# A crystal with a chosen elastic constant C33 among crystals that contain selenium

Which of 12 crystals that contain selenium has an elastic constant C33 of 57.20 GPa, within 3.00 GPa? The elastic constant C33 was calculated with PET-MAD-S 1.6 in UPET, one candidate at a time.

Previous calculations already provide the formation energy for all candidates. They are collected in the table.

| candidate | structure | formation energy (eV/atom) |
|---|---|---|
| Hg3SeS2 | I-4m2 | -0.23 |
| Zn4CdTeSe4 | R3m | -0.76 |
| InAuSe2 | P3m1 | -0.33 |
| KTe2Se6 | R-3m | -0.06 |
| HgSnTeSe | P4/mmm | -0.23 |
| Zn3Hg3Se2S4 | P3m1 | -0.56 |
| Cd2SeS | R-3m | -0.70 |
| LuYSe2F2 | R-3m | -3.17 |
| Zn7Se3S4 | R3m | -0.95 |
| MgHg7Se2S6 | P3m1 | -0.41 |
| AlGaCuSe4 | I-4 | -0.65 |
| Rb5CuSe3 | P-62m | -1.01 |

For crystals that contain selenium, previous calculations suggest a simple rule: where the formation energy is higher, the elastic constant C33 is mostly lower. The next candidate is picked accordingly.

1. Starting with LuYSe2F2, the calculated elastic constant C33 is 168.96 GPa.
2. Since the value is too high, the next candidate should have a higher formation energy. That is Zn7Se3S4, at -0.95 eV/atom, and it yields 128.01 GPa.
3. Too high, so we looked for a higher formation energy. The choice is KTe2Se6, whose formation energy is -0.06 eV/atom, and the result is 41.74 GPa.
4. Below the target, so the search turns to a lower formation energy. For InAuSe2, with a formation energy of -0.33 eV/atom, the result is 56.77 GPa.

That settles it: InAuSe2 gives 56.77 GPa, close enough to 57.20 GPa, after four runs.